The aim here is to find the strain along [001] under uniaxial stress at which Si7Ge (Amm2) has a minimum direct gap of 1.31 eV, within 0.01 eV. The calculations use HSE06 in PySCF 2.15.1. The crystal structures were relaxed with PBEsol before these calculations. The available runs cover -0.5, 0, +0.5 and +1 %, and nothing in between or beyond.

The search begins at +1 %, with a result of 1.36 eV. An extreme setting was tried first. The value there is too high. Only one direction is left open. Setting 0 % is run next. It yields 1.31 eV. That is within the tolerance, so the search stops here.